I looked for a crystal with a formation energy of -0.8043 eV/atom, within 0.0900 eV/atom, among 12 crystals that contain tantalum, working through them one at a time with PBEsol in Quantum ESPRESSO.

The table below lists the mean atomic mass of each candidate, which was already known.

```
candidate             mean atomic mass (u)
TaNbFe2O8 (Imm2)                     42.79
TaNbO5 (Pm)                          50.55
HfTa3C4 (P4/mmm)                     96.17
ZrTaSi2Ge2 (C2)                      78.93
TiTaC2 (Imma)                        63.21
Ba2ScTaO6 (P4/mmm)                   59.66
Hf3Ta3Al6C10 (P-3m1)                 61.83
Ti3Ta2CN4 (Cm)                       57.35
Ta3SbO10 (Pm)                        58.90
Ta5NbN6 (R3)                         90.14
LiTaF3 (P6_3/mmc)                    48.98
TiTa (CsCl type)                    114.41
```

In earlier results for crystals that contain tantalum, the ones with a higher mean atomic mass mostly have a higher formation energy too, so I picked candidates with that in mind. To begin with I took Ti3Ta2CN4, which gave -1.2317 eV/atom. This was too low, which called for a higher mean atomic mass. I chose TiTaC2 at 63.21 u, and the result was -0.8621 eV/atom. That makes this crystal the one being looked for, and the search stops here.